The aim is to find the strain along [001] under uniaxial stress at which SrSn2PbO6 (I-42m) has a band gap of 1.32 eV, to within 0.01 eV. Calculations were performed with PBE using VASP 6.6.1. Calculations are available only at the following settings: -2, -1, 0, +1 and +2 %.

At -1 %, the initial calculation yields 1.40 eV. The result lies above the target. To establish the direction, a second calculation is performed at +1 %, which yields 1.33 eV. As the result falls within the tolerance, the search is complete.